Which of 13 crystals of four elements has a maximum atomic spin moment of 3.08 μB, within 0.07 μB? We calculate the maximum atomic spin moment with PBE+rVV10L in VASP 6.6.1, one candidate at a time.

The mean nearest-neighbour distance of each candidate is known from earlier calculations and appears below.

```
candidate  structure  mean nearest-neighbour distance (Å)
TiCoNiRu       F-43m                                 2.55
Ba2TiRuO6      Fm-3m                                 2.16
CoNiCuRu       F-43m                                 2.51
ZnCrGaFe        P4mm                                 2.57
Sr2HfRuO6       I4/m                                 2.13
Ca2FeCuO4     P4/mmm                                 2.07
HfCoNiRu       F-43m                                 2.64
ZnCrAlFe        P4mm                                 2.56
Ca2HfRuO6       I4/m                                 2.09
ZnCrTlFe        P4mm                                 2.66
TaCoNiRu       F-43m                                 2.60
ZnCrInFe        P4mm                                 2.65
Ca2TiRuO6       I4/m                                 2.05
```

For crystals of four elements, earlier results link a larger mean nearest-neighbour distance to a larger maximum atomic spin moment in most cases. The search uses this to pick candidates.

The search begins with Ca2TiRuO6, whose maximum atomic spin moment is 1.38 μB. That is too low, so the next candidate has a larger mean nearest-neighbour distance: ZnCrTlFe, at 2.66 Å. It gives 3.10 μB. This crystal meets the target of 3.08 μB. The search ends after two runs.